### Finding the biaxial strain in the (11-20) plane at which ZrHfC2 (R-3m) reaches a target volume per atom

This section seeks the biaxial strain in the (11-20) plane that brings the volume per atom of ZrHfC2 (R-3m) to 12.772 Å³, within 0.020 Å³. The calculations are done with PET-OMAD-S in UPET. Only the settings 0, +0.8, +1.6 and +2.4 % were available for the runs.

Starting at 0 %, the calculation gives 12.488 Å³. It is known that stretching a crystal usually gives it more volume. With the present value too low, the next run therefore uses +0.8 %, which yields 12.621 Å³. A straight line through the last two runs reaches the target at about +1.71 %. The nearest available setting is +1.6 %, and it gives 12.761 Å³. With this value inside the tolerance, the search is complete after three runs.